Required pressure for a given density of AlInTe3 (P6_3/mmc)

I want to know at what pressure the density of AlInTe3 (P6_3/mmc) comes to 5.616 g/cm³, within 0.030 g/cm³, and I determine this from PET-OMat-S calculations run in UPET. I can run the calculation at 0, 2, 4 and 6 GPa and at no other setting.

Starting point: 0 GPa, with a result of 5.364 g/cm³. The value so far is too low. Since pressure raises the density, I moved to 2 GPa, which gave 5.612 g/cm³. That meets the target within tolerance. I ended the search after two runs.